## Screening of crystals that contain beryllium for a given effective hole mass

Which of 9 crystals that contain beryllium has an effective hole mass of 0.165 mₑ, within 0.020 mₑ? Effective hole mass is calculated for one candidate at a time with PBEsol in VASP 6.6.1.

Table: minimum direct gap per candidate, from earlier calculations.

| candidate | structure | minimum direct gap (eV) |
|---|---|---|
| Zn3Be2TeS4 | R3m | 1.38 |
| MgBe2N2 | P-3m1 | 5.04 |
| Be3CdTe2Se2 | Pm | 1.59 |
| BeCd4Te3Se2 | Imm2 | 0.66 |
| BeHgS2 | P3m1 | 0.76 |
| Be3CdSeS3 | P3m1 | 2.08 |
| NaBeBi | P6_3/mmc | 0.74 |
| BePbSeS | P3m1 | 0.67 |
| Na2BeSnS4 | I-4 | 2.31 |

For crystals that contain beryllium, earlier results indicate that the effective hole mass is mostly larger where the minimum direct gap is larger. Candidates are selected accordingly.

The search starts with MgBe2N2, which gives 0.743 mₑ. Since the value is above the target, Be3CdTe2Se2 is chosen for its smaller minimum direct gap (1.59 eV). Result: 0.291 mₑ. The result exceeds the target. The next choice, NaBeBi, has a smaller minimum direct gap of 0.74 eV and gives 0.153 mₑ. This crystal is the one that was looked for.